Using r2SCAN+D3(BJ) in VASP 6.6.1, we search for the strain along [0001] under uniaxial stress that gives GaIn3Se4 (P3m1) a minimum direct gap of 0.681 eV, within 0.007 eV. The geometries were not relaxed in this step, but earlier with PBE+D3(BJ). Calculations were possible only at -1, -0.5, 0, +0.5 and +1 %.

The search begins at 0 %, with a result of 0.732 eV. This is too high, but a single point does not show the direction, so we make a second run at -0.5 %. The result is 0.695 eV. The direction was right, the step too small. At -1 %, further on, the result is 0.658 eV. The results for -1 % and -0.5 %, two neighbouring settings, bracket the target of 0.681 eV, but each lies outside the tolerance. The nearest is the one for -0.5 %, which gives 0.695 eV. A straight line between the two results crosses the target at about -0.69 %.